**Matching a target density of states near the Fermi level within films that contain palladium**

The aim is to find, among 8 films that contain palladium, a crystal with a density of states near the Fermi level of 0.41 states/eV per atom, to within 0.05 states/eV per atom. Each candidate is calculated in turn with WC in SIESTA.

For each candidate, the mean nearest-neighbour distance is already known from earlier calculations:

```
candidate     crystal structure                    film  mean nearest-neighbour distance (Å)
VPd3(100)                I4/mmm                   5.7 Å                                2.646
LiPd2Sb(110)            Heusler                   6.8 Å                                2.633
PdRh(110)                     –  8 Å, Pd at the surface                                2.655
TiPdSi2(010)             P2_1/m                   5.3 Å                                2.440
PdSi(001)                  Pnma                  12.3 Å                                2.434
FePdRh2(110)                  –  8 Å, Fe at the surface                                2.581
PdPtRh2(110)                  –  8 Å, Pt at the surface                                2.674
AgPdRh2(110)                  –  8 Å, Ag at the surface                                2.647
```

Within films that contain palladium, earlier results link a larger mean nearest-neighbour distance to a higher density of states near the Fermi level in most cases. I let this steer the search. My first run is for PdPtRh2(110). The density of states near the Fermi level is 1.96 states/eV per atom. The result is above the target. Next is PdSi(001), whose mean nearest-neighbour distance is smaller at 2.434 Å. It gives 0.44 states/eV per atom. This is the crystal I was looking for, so the search ends here.